The aim is to identify, among 10 crystals of space group I4/mmm that contain oxygen, one with a maximum zone-centre phonon frequency without LO shift of 613.90 cm⁻¹ within 10.00 cm⁻¹. The candidates are calculated one after the other with SevenNet-l3i5 in SevenNet 0.13.0.

The mean nearest-neighbour distance of each candidate is known from earlier calculations and is listed in the table below.

```
candidate   mean nearest-neighbour distance (Å)
Tl2CuPb2O6                                 2.12
Ce2CuO4                                    2.20
Sr4P2O                                     2.71
ZrPb2O4                                    2.19
Mg3In2O5F2                                 2.08
Y2AuO4                                     2.20
Hf2TiN2O                                   2.20
Ca2ZrO4                                    2.11
Ca5Se4O                                    2.71
MgSc2O4                                    1.90
```

For crystals of space group I4/mmm that contain oxygen, a larger mean nearest-neighbour distance has mostly been found to go with a lower maximum zone-centre phonon frequency without LO shift in earlier results, and the choice of the next candidate is guided accordingly. The search begins with Ca2ZrO4, and its maximum zone-centre phonon frequency without LO shift is found to be 631.92 cm⁻¹. Since the value exceeds the target, a candidate with a larger mean nearest-neighbour distance is chosen, namely Tl2CuPb2O6 (2.12 Å). The calculation yields 610.62 cm⁻¹. The result lies within the tolerance of the target, so this is the crystal that was looked for, and the search is concluded after two runs.